### Exercise: choosing among crystals that contain niobium by mean nearest-neighbour distance

Problem: 9 crystals that contain niobium are candidates for a mean nearest-neighbour distance of 2.652 Å, within 0.020 Å. We calculate them one by one with r2SCANh in VASP 6.6.1.

The table below lists the mean atomic mass of each candidate, known in advance.

| candidate | mean atomic mass (u) |
|---|---|
| NbRuBi (half-Heusler) | 134 |
| Mg2NbAlO6 (Fm-3m) | 26 |
| KNbO3 (R3m) | 36 |
| Sr2NbAlO6 (Fm-3m) | 39 |
| NbRuAs (half-Heusler) | 90 |
| Ca2NbAlO6 (Fm-3m) | 30 |
| NbRuP (half-Heusler) | 75 |
| NbRuSb (half-Heusler) | 105 |
| NbAlPb2O6 (Fm-3m) | 63 |

Use the trend found earlier for crystals that contain niobium: a higher mean atomic mass mostly means a larger mean nearest-neighbour distance.

We start with NbRuAs: 2.561 Å. To bring the value up, we choose a higher mean atomic mass. NbRuSb has 105 u and gives 2.659 Å. This is the one looked for. It agrees with 2.652 Å within the tolerance.